# Finding the biaxial strain in the (001) plane that gives ZrZn4Sb2As2 (P4/mmm) the wanted density

The aim is to locate the biaxial strain in the (001) plane for which ZrZn4Sb2As2 (P4/mmm) has a density of 5.87 g/cm³, accurate to 0.03 g/cm³, and unnamed-code calculations at the PBE level serve this purpose. In practice this question can only be addressed at -3, -1.5, 0, +1.5 and +3 %, since these are the only settings at which runs are possible.

The search begins at 0 %, where the result is 6.00 g/cm³.

The result so far was too high, and since stretching a crystal usually lowers its density, the next run used +1.5 %, which gave 5.87 g/cm³.

The result is therefore close enough to the target, and the search concluded after two runs.